We search 12 crystals that contain titanium for a longitudinal speed of sound of 3.969 km/s, within 0.100 km/s. Each candidate is calculated in turn with PET-OMat-S in UPET.

The table below gives the mean nearest-neighbour distance of every candidate. These values come from earlier calculations.

```
candidate	mean nearest-neighbour distance (Å)
TiNbSiGe (Cm)	2.6109
HfTiV2Si4 (Pm)	2.4798
Ti3TaCu2 (P4/mmm)	2.7291
TiCo2SnO6 (R3)	1.9913
TiNbPC (R3m)	2.2888
TiCoCu2Se4 (I-42m)	2.4165
TiAlNiRu (P4mm)	2.5856
TiTaAg2 (P2/m)	2.8450
TiRu (CsCl type)	2.6680
TiMo3 (P4/mmm)	2.7333
TiTaWC3 (I4mm)	2.1428
TiMn2Mo (Heusler)	2.5750
```

Earlier results for crystals that contain titanium show that those with a larger mean nearest-neighbour distance mostly have a lower longitudinal speed of sound. This guides the choice of candidate.

For TiCo2SnO6, the first candidate, the longitudinal speed of sound is 6.392 km/s. This lies above the target. We therefore try TiMn2Mo, whose mean nearest-neighbour distance is larger, at 2.5750 Å. Its result is 6.626 km/s. For TiMn2Mo, the value moved away from the target, contrary to the rule of thumb. The mean nearest-neighbour distance alone does not decide the result. We continue. Since the result is too high, TiMo3 comes next. Its mean nearest-neighbour distance of 2.7333 Å is larger. The calculation gives 5.576 km/s. Too high. The next candidate should have a larger mean nearest-neighbour distance. TiTaAg2, at 2.8450 Å, gives 4.012 km/s. This meets the target of 3.969 km/s, so the search ends here.